Aim: find the share of As replaced by N at which BAs (wurtzite) has a volume per atom of 6.82 Å³, within 0.40 Å³. Calculations with PBEsol in the unnamed code. Settings that can be run are limited to 0, 33.3, 50, 83.3 and 100 %.

Starting at 33.3 %, the result is 10.52 Å³.

With the value too high and only one run so far, the next run is at 83.3 %. It gives 7.00 Å³. The target was 6.82 Å³, and this result is within tolerance. Done.